# Screening of crystals of space group R3 for a target formation energy

A formation energy of -1.0736 eV/atom, within 0.1000 eV/atom, is sought among 14 crystals of space group R3. For this purpose, the candidates are calculated individually with the unnamed plane-wave code at the PBE level.

The following table lists the volume per atom of the candidates as determined in earlier calculations.

| candidate | volume per atom (Å³) |
|---|---|
| Y3Au3Se5S | 27.271 |
| ScGa3O6 | 10.526 |
| AlGaIn2Se6 | 24.111 |
| VAlNi2O6 | 9.473 |
| Mg2ZrTiS6 | 20.371 |
| Nb2Ag2Se3O3 | 18.285 |
| Pt4Bi7Sb | 26.174 |
| TiRu2BiO6 | 11.986 |
| Al3GaSe6 | 21.334 |
| Zr2FeCuO6 | 12.030 |
| Sc3InO6 | 12.229 |
| Lu3ScAl2Ga2O12 | 10.954 |
| Sc2AlBiO6 | 12.199 |
| Ga7Sb3AsP3 | 24.785 |

Candidates were chosen with reference to earlier results for crystals of space group R3, which show that a larger volume per atom mostly goes with a higher formation energy.

For Al3GaSe6, the first candidate, the formation energy is calculated to be -0.6826 eV/atom.

Since the value is too high, the search moves to a smaller volume per atom. For Nb2Ag2Se3O3, with 18.285 Å³, -1.0449 eV/atom is obtained.

As this value lies within the tolerance of the target, the search among the crystals was concluded with this candidate.